### Matching a wanted minimum direct gap within crystals that contain caesium

Among 12 crystals that contain caesium, we are looking for a minimum direct gap of 0.52 eV, within 0.10 eV, calculating one candidate after another with HSE06 in the unnamed plane-wave code. Before these calculations, we relaxed all structures with PBEsol.

Each candidate's mean atomic mass is known in advance, and the list is below.

| candidate | mean atomic mass (u) |
|---|---|
| Cs4ZrGeCl12 (R-3m) | 62.3 |
| Cs4GeSnCl12 (R-3m) | 63.8 |
| CsGeI3 (cubic perovskite) | 117.2 |
| CsAg3S2 (C2/m) | 86.8 |
| Cs2ScInBr6 (Fm-3m) | 90.5 |
| CsCuH2O2 (C2) | 38.4 |
| Cs3AlF6 (Fm-3m) | 54.0 |
| CsPbI3 (cubic perovskite) | 144.2 |
| CsNaSe (P4/nmm) | 78.3 |
| CsCu3S2 (C2/m) | 64.6 |
| Cs2Ag2SiGeO6 (C2) | 56.5 |
| Cs2NbCuSe4 (Fddd) | 92.3 |

For crystals that contain caesium, past results suggest that a smaller minimum direct gap usually comes with a higher mean atomic mass. We pick candidates with that in mind.

Starting with Cs4ZrGeCl12, we get a minimum direct gap of 3.97 eV. To bring the value down to the target, we chose a crystal with a higher mean atomic mass, namely CsGeI3 at 117.2 u. The result is 0.57 eV. This crystal meets the target of 0.52 eV, which completes the search.